The question considered is which of 8 films that contain cadmium reaches an electron affinity of 4.33 eV, with a tolerance of 0.02 eV. The electron affinity is computed candidate by candidate, with r2SCAN+D4 in VASP. The geometries used here were obtained from an earlier relaxation with PBE. Earlier calculations give the following values of band gap for the candidates.

```
candidate        crystal structure    film  band gap (eV)
CdO(110)               zinc blende   9.1 Å            0.8
HgCdSe2(11-20)                P3m1   6.6 Å            1.6
Cd2SeS(11-20)                 P3m1   8.6 Å            2.1
Cd5Se2S3(11-20)               R-3m   4.0 Å            1.4
MgCd2Te3(11-20)               P3m1   7.0 Å            2.2
Cd3Te2Se(010)                 Imm2  20.6 Å            1.3
CdSe(110)              zinc blende  11.0 Å            1.6
Cd2HgTe3(100)                I-4m2   4.7 Å            1.7
```

Earlier results for films that contain cadmium show that those with a larger band gap mostly have a smaller electron affinity. This guides the choice of the next candidate. The first candidate is Cd5Se2S3(11-20), with an electron affinity of 4.21 eV. Too low, so the search moves to a smaller band gap. Cd3Te2Se(010), with 1.3 eV, gives 4.33 eV. After two runs, Cd3Te2Se(010) is found to meet the target, with 4.33 eV.